Search over biaxial strain in the (0001) plane for a target mean nearest-neighbour distance of Al2GaInP4 (P3m1)

Calculations with GFN1-xTB in tblite were used to find at which biaxial strain in the (0001) plane the mean nearest-neighbour distance of Al2GaInP4 (P3m1) came to 2.441 Å, within 0.001 Å. Only -1.5, 0, +1.5 and +3 % were available as settings for the runs.

The search began at 0 %, which gave 2.431 Å.

At this point the result was too low. It is known that stretching a crystal usually moves its atoms apart, so the search moved to +3 %. This gave 2.441 Å. With 2.441 Å at +3 %, the target was met and the search stopped after two runs.